### Screening crystals of space group I4/mmm that contain nitrogen by formation energy

Which of 8 crystals of space group I4/mmm that contain nitrogen has a formation energy of −1.5780 eV/atom, within 0.0080 eV/atom? We calculate the formation energy candidate by candidate with PBEsol in VASP. Earlier calculations give the mean nearest-neighbour distance for every candidate, as the following table shows.

```json
[
  {"candidate": "Ti5C2N3", "mean nearest-neighbour distance (Å)": 2.114},
  {"candidate": "Mo4N3", "mean nearest-neighbour distance (Å)": 2.110},
  {"candidate": "Hf2TiVN4", "mean nearest-neighbour distance (Å)": 2.167},
  {"candidate": "Ti4CN2", "mean nearest-neighbour distance (Å)": 2.066},
  {"candidate": "Zr5C2N3", "mean nearest-neighbour distance (Å)": 2.277},
  {"candidate": "Ti2VCN2", "mean nearest-neighbour distance (Å)": 2.070},
  {"candidate": "Hf5C2N3", "mean nearest-neighbour distance (Å)": 2.241},
  {"candidate": "Zr3CN2", "mean nearest-neighbour distance (Å)": 2.286}
]
```

Among crystals of space group I4/mmm that contain nitrogen, a larger mean nearest-neighbour distance has mostly gone together with a lower formation energy in earlier results, and the search makes use of this.

We begin with Mo4N3 and find −0.3771 eV/atom.

Too high. Next comes Zr3CN2, with a larger mean nearest-neighbour distance of 2.286 Å. We obtain −1.6573 eV/atom.

A linear estimate from the last two results places the target near a mean nearest-neighbour distance of 2.275 Å. We take Zr5C2N3, the closest remaining candidate at 2.277 Å, and obtain −1.5745 eV/atom.

With its value inside the tolerance around the target of −1.5780 eV/atom, this crystal completes the search after three runs.